## Searching among crystals with the rock-salt structure for a target volume per atom

The aim here is to identify, among 9 crystals with the rock-salt structure, a crystal whose volume per atom equals 35.5 Å³ within 0.9 Å³. Candidates are calculated one after another with revPBE+D3 in VASP 6.6.1.

For each candidate, the mean atomic mass is already available and is listed below.

| candidate | mean atomic mass (u) |
|---|---|
| InHg | 158 |
| AlN | 20 |
| EuS | 92 |
| NiO | 37 |
| PbTe | 167 |
| CdO | 64 |
| InTe | 121 |
| PbSe | 143 |
| HfC | 95 |

In earlier results for crystals with the rock-salt structure, the mean atomic mass and the volume per atom mostly rise together, those with a higher mean atomic mass having a larger volume per atom. This serves as a guide to the choice.

For InHg, the first candidate, the calculation yields 27.3 Å³.

Being too low, this value points to a crystal with a higher mean atomic mass. PbTe, with 167 u, is calculated next and gives 34.9 Å³.

This identifies the crystal sought, and the search concludes after two runs.